### Matching a wanted formation energy within crystals of space group Cm that contain selenium

Among 11 crystals of space group Cm that contain selenium, find one with a formation energy of -0.18 eV/atom (tolerance 0.04 eV/atom). Calculations: PET-MAD-S 1.6 in UPET 0.3.1, one candidate per run.

Known mean atomic mass of each candidate:

| candidate | mean atomic mass (u) |
|---|---|
| Zn3HgTe3Se | 107.31 |
| Zn2Cd3TeSe4 | 91.15 |
| Mg3Zn6Cd3Se8S4 | 65.10 |
| K4Se5S | 58.33 |
| Ge4Sn4Te7Se | 108.60 |
| Cd4TeSe2S | 95.91 |
| Cd2Cu4Si2Te3Se5 | 82.05 |
| MgZn3Cd2Hg2Se8 | 92.39 |
| Ge4Te3Se | 94.04 |
| Mg3Zn2CdSe3S3 | 54.10 |
| Hf3SnTeSe2S5 | 91.67 |

Among crystals of space group Cm that contain selenium, those with a higher mean atomic mass have mostly had a higher formation energy in earlier results. That guides which candidate to try.

The first candidate is Zn3HgTe3Se, with a formation energy of -0.52 eV/atom. Too low. A higher mean atomic mass should help, so the next candidate is Ge4Sn4Te7Se, with a mean atomic mass of 108.60 u. It gives -0.16 eV/atom. So this one matches -0.18 eV/atom, and the search ends here.